Using PET-OMat-S in UPET 0.3.1, we determine at which pressure the mean nearest-neighbour distance of Al3Cu3Ag2 (C2/m) comes to 2.5274 Å, within 0.0020 Å. Calculations are available only at the following settings: 0, 2, 4 and 6 GPa.

We begin at 0 GPa, where the calculation gives 2.5666 Å. The value so far is too high. Since pressure usually brings the atoms closer together, the next setting to try is 2 GPa, which gives 2.5521 Å. A straight line through the last two runs reaches the target at about 5.4 GPa. The nearest available setting is 6 GPa, which gives 2.5266 Å. This is close enough to 2.5274 Å to stop, after three runs in total.

All runs discussed so far are collected in the following table, in the order they were made.

\begin{tabular}{lr}
\hline
pressure (GPa) & mean nearest-neighbour distance (Å) \\
\hline
0 & 2.5666 \\
2 & 2.5521 \\
6 & 2.5266 \\
\hline
\end{tabular}